At which biaxial strain in the (010) plane does ScNbSi2 (Pmn2_1) reach a maximum zone-centre phonon frequency without LO shift of 453.2 cm⁻¹, within 2.0 cm⁻¹? Runs with PBEsol in VASP 6.6.1 answer this. The available settings are -2.4, -1.2, 0, +1.2 and +2.4 %, and no others can be run.

First run at 0 % gives 430.8 cm⁻¹.

The value falls short of the target. A probe at +2.4 % returns 405.6 cm⁻¹.

The last two runs put the target at about -2.1 % on a straight line. The closest setting, -2.4 %, gives 452.1 cm⁻¹.

Close enough to the target of 453.2 cm⁻¹. Search finished.